We look for the thickness of a film with (010) faces that gives HfTi3N2 (Amm2) a surface energy of 2.15 J/m², within 0.01 J/m². Each run is a PET-OMAD-S calculation in UPET 0.3.1. You can run the calculation at 3.5, 7, 10.4 and 13.9 Å, but at no other setting.

We start at 7 Å. The result is 2.09 J/m².

This is too low. One run does not show which way to go. So we make a second run at 13.9 Å. It gives 2.03 J/m².

That was the wrong direction. The next run is at 3.5 Å, on the other side. It gives 2.15 J/m².

This lies within the tolerance. The search took three runs.